At which pressure does the mean nearest-neighbour distance of AlRh (CsCl type) reach 2.563 Å, within 0.002 Å? This is answered by calculations with rSCAN in GPAW. Calculations are available only at the following settings: 0, 3, 6 and 12 GPa.

The first run, at 0 GPa, gives 2.586 Å.

The current value is too high, and pressure usually brings the atoms closer together. Accordingly, 6 GPa is chosen next. It gives 2.563 Å. This agrees with the target of 2.563 Å to within the tolerance, which ends the search after two runs.